This memo records a search for the number of layers at which PtS2 (CdI2 type) has an ionisation energy of 6.550 eV, within 0.050 eV, using LDA in Quantum ESPRESSO 7.5. The crystal structures were relaxed beforehand with a different method, PBE+D3(BJ). Runs are available only at the following settings: 1, 2, 3 and 4 layers.

Run 1 at 3 layers: 5.606 eV. Since the result falls short of the target and a single point gives no direction, a probe at 4 layers follows. It returns 5.514 eV. The last step went in the wrong direction. The next run is at 2 layers, on the other side. It gives 5.711 eV. Continuing in the same direction, the run at 1 layer gives 6.561 eV. This is within tolerance of the target, and the search ends.